**What strain along [001] under uniaxial stress brings PbTe (rock salt) to the wanted band gap**

Problem: find the strain along [001] under uniaxial stress for which the band gap of PbTe (rock salt) is 0.635 eV, within 0.007 eV. Method: calculations with PBEsol, carried out in Elk. Keep in mind that the crystal can be computed at -2.4, -1.2, 0, +1.2 and +2.4 % only.

A first run is made at 0 %, and it gives 0.648 eV.

Too high so far. To learn which way the value moves, we make a second run at -2.4 %, which gives 0.561 eV.

The target lies between the results at -2.4 % and 0 %, so the next run is at -1.2 %, between the two. It gives 0.614 eV.

The search ends without a match. The results for -1.2 % and 0 %, which sit next to each other among the available settings, lie on either side of 0.635 eV, and neither is within the tolerance. The best of them is 0 % with 0.648 eV. A straight line between them meets the target near -0.5 %.

The runs described so far are summarised in the following table, in the order they were made.

```
strain (%)	band gap (eV)
0	0.648
-2.4	0.561
-1.2	0.614
```